In this exercise we ask at which biaxial strain in the (110) plane the in-plane stress of WSi2 (I4/mmm) reaches 15.56 GPa, within 2.00 GPa. We answer it with HSE06 calculations in the unnamed code. Only the settings -3, -1.5, +1.5 and +3 % are open to us, so we work with these.

Run one is at −3 % and yields −22.16 GPa. With the result too low, we use a piece of physics: more stretching needs more tensile stress. That puts the next setting at −1.5 %, and the calculation gives −10.07 GPa. A linear estimate from the last two runs puts the target at roughly +1.7 %. The nearest setting we can use is +1.5 %, which gives 8.50 GPa. From the last two results, a straight line suggests about +2.6 %. So we try +3 %, the nearest available setting. The result is 15.71 GPa. That is within the tolerance of the target, so no further runs are needed.